Calculations with MACE-MPA-0 in MACE determine the biaxial strain in the (0001) plane at which the volume per atom of Zn5TeSeS3 (R3m) comes to 22.42 Å³, within 0.08 Å³. The choice of setting is restricted to -3.6, -2.4, -1.2 and 0 %.

At 0 %, the first result is 22.66 Å³. Because stretching a crystal usually gives it more volume, a value that is too high calls for a move to -1.2 %. That setting gives 22.27 Å³. The search ends without a match. Settings -1.2 % and 0 % are neighbours whose results bracket 22.42 Å³, yet both fall outside the tolerance. Closest is -1.2 %, at 22.27 Å³, and a straight line between the two results meets the target near -0.7 %.